At what share of Zn replaced by Mg does the lattice parameter a of ZnS (zinc blende) equal 5.500 Å to within 0.010 Å? This is determined by PBEsol calculations in VASP. Runs can be performed at 0, 25, 50, 75 and 100 %, and at no other setting.

The search begins at 75 %, where the value obtained is 5.577 Å. This is too high. A single run does not show the direction of change, so a second run is made at 50 %, giving 5.504 Å. At 50 %, with 5.504 Å, the target of 5.500 Å is met after two runs.